# Finding the biaxial strain in the (0001) plane that gives TaNb5N6 (P-6m2) a chosen volume per atom

Using PBE in GPAW 26.7.0, we look for the biaxial strain in the (0001) plane that brings the volume per atom of TaNb5N6 (P-6m2) to 10.87 Å³, within 0.03 Å³. The set of possible runs is fixed: -1.2, 0, +1.2 and +2.4 %.

Starting at 0 %, the result is 10.67 Å³. As stretching a crystal usually gives it more volume, and the result so far is too low, +2.4 % is tried next. It yields 11.05 Å³. From a straight line through the last two runs, the target should lie near +1.3 %. A run at +1.2 %, the nearest setting on offer, gives 10.86 Å³. The result lies within the tolerance, which ends the search after three runs.